Among 12 crystals of space group P4/mmm, which has a maximum atomic spin moment of 3.53 μB? We accept a deviation of 0.09 μB. The maximum atomic spin moment comes from RPBE calculations in Quantum ESPRESSO 7.5, one candidate at a time. Before these calculations, each structure was relaxed with PBE.

The table below shows the density of states near the Fermi level of each candidate, as found in earlier calculations.

```
candidate  DOS within 0.2 eV of the Fermi level (states/eV per atom)
TiNbPb2O6                                                        0.3
LaVSO2                                                           0.5
MnFe3Co2                                                         0.8
Fe3Co2Pd                                                         0.6
Mn2ZnAg                                                          0.9
Mn2ZnCd                                                          0.8
Mn2ZnCu                                                          0.9
Mn2ZnPd                                                          0.6
Fe2CoPd                                                          0.7
Fe3Co2Ni                                                         0.9
Fe3Co2Pt                                                         0.7
LaFeSO2                                                          0.5
```

Earlier results for crystals of space group P4/mmm link the two properties: a higher density of states near the Fermi level usually means a larger maximum atomic spin moment. We use this to choose.

The first calculation, for Fe2CoPd, gives a maximum atomic spin moment of 2.92 μB.

The value is too low. Next comes MnFe3Co2, whose density of states near the Fermi level is higher, at 0.8 states/eV per atom. It gives 2.83 μB.

The result for MnFe3Co2 moved away from the target, against the rule of thumb. So density of states near the Fermi level is not all that counts. The search goes on. Since the value is too low, the next candidate has a higher density of states near the Fermi level. That is Mn2ZnAg, with 0.9 states/eV per atom. Its result is 3.48 μB.

That matches the target of 3.53 μB. The search ends here.